Selecting among crystals that contain niobium by maximum zone-centre phonon frequency without LO shift

Among 10 crystals that contain niobium, one is to be found whose maximum zone-centre phonon frequency without LO shift equals 568.33 cm⁻¹ within a tolerance of 9.00 cm⁻¹. The candidates are calculated one after another, with SevenNet-0 in SevenNet 0.13.0. The mean nearest-neighbour distance of each candidate is known from earlier calculations and is listed in the table below.

| candidate | structure | mean nearest-neighbour distance (Å) |
|---|---|---|
| TaNbO4 | Cmmm | 2.03 |
| YNbO4 | P-4m2 | 2.15 |
| Ta8Nb2B5 | C2/m | 2.26 |
| NbRuO4 | Cmmm | 2.02 |
| Lu2NbVO8 | I-4 | 1.90 |
| NbS2F | Amm2 | 2.18 |
| Nb5MoN6 | Cmmm | 2.10 |
| NbInSn2O6 | Amm2 | 2.02 |
| TiNbAl2 | I-4m2 | 2.74 |
| Na2NbSbO6 | R-3 | 2.08 |

Earlier results for crystals that contain niobium show that those with a larger mean nearest-neighbour distance mostly have a lower maximum zone-centre phonon frequency without LO shift. This is used to guide the choice of the next candidate.

NbRuO4 is calculated first. The result is 617.59 cm⁻¹. As the result is too high, Nb5MoN6 is taken next, its mean nearest-neighbour distance of 2.10 Å being larger. The calculation gives 722.58 cm⁻¹. For Nb5MoN6, the value departs from the target instead of approaching it, which shows that the mean nearest-neighbour distance is not the only factor. The search goes on. As the result is too high, Ta8Nb2B5 is taken next, its mean nearest-neighbour distance of 2.26 Å being larger. The calculation gives 558.39 cm⁻¹. If the last two results are joined by a straight line, the target corresponds to a mean nearest-neighbour distance of roughly 2.25 Å. Among those not yet calculated, NbS2F (2.18 Å) is nearest, and the result is 570.55 cm⁻¹. This result is within the tolerance of the target, so the search among the crystals is complete.